Search for a target mean nearest-neighbour distance among crystals of space group Cm

Among 10 crystals of space group Cm, one is sought whose mean nearest-neighbour distance equals 1.963 Å within 0.030 Å. Each candidate is calculated in turn with PBE in VASP 6.6.1. The following table gives the known mean atomic mass of every candidate.

```
candidate,mean atomic mass (u)
Ga4SbAs5,77.5
VBiSe4,96.0
Na3Tl2Ag3Se4,93.1
Ta2MnFeO8,50.1
Al2In3AsP4,59.7
AlGaIn2S6,51.9
Al2GaIn2N5,42.3
AlInTl4Sb6,140.8
Sc2TaNbAgAu,111.4
ZnSn2O3,58.5
```

Earlier results for crystals of space group Cm indicate that the mean atomic mass and the mean nearest-neighbour distance mostly rise together. Candidates with a higher mean atomic mass are therefore expected to have a larger mean nearest-neighbour distance.

The first calculation is made for Sc2TaNbAgAu and yields 2.963 Å. This is too high, so the next candidate should have a lower mean atomic mass: Al2GaIn2N5, with 42.3 u. It gives 1.969 Å. This crystal meets the target of 1.963 Å within the tolerance, and the search ends after two runs.